Calculations with PET-OMat-S, run in UPET, are used to find the pressure that brings the volume per atom of Li4MgZnSiGeO8 (Pm) to 10.9 Å³, allowing 0.1 Å³ either way. Only certain settings are open to the calculations here, namely 0, 1.5, 3, 4.5 and 6 GPa.

The opening run is made at 3 GPa and returns 10.5 Å³. At this point the value is too low. It is well established that pressure lowers the volume per atom, so 1.5 GPa is the sensible next step. It gives 10.6 Å³. We are heading the right way but have not gone far enough, so 0 GPa comes next. It gives 10.8 Å³. That lies within the tolerance, and no further runs are needed.